We require the thickness of a film with (10-10) faces that brings the band gap of InSb (wurtzite) to 0.724 eV (tolerance 0.040 eV). Runs were made with GPAW 26.7.0 at the PBE level. Only the settings 4, 8.1, 12.1 and 16.1 Å are available for calculation.

At 4 Å the result is 1.088 eV.
Because the first setting was at the edge of the range and its value was too high, the remaining settings all lie in one direction. 8.1 Å follows and returns 0.714 eV.
This is within tolerance of the target, so the search ends after two runs.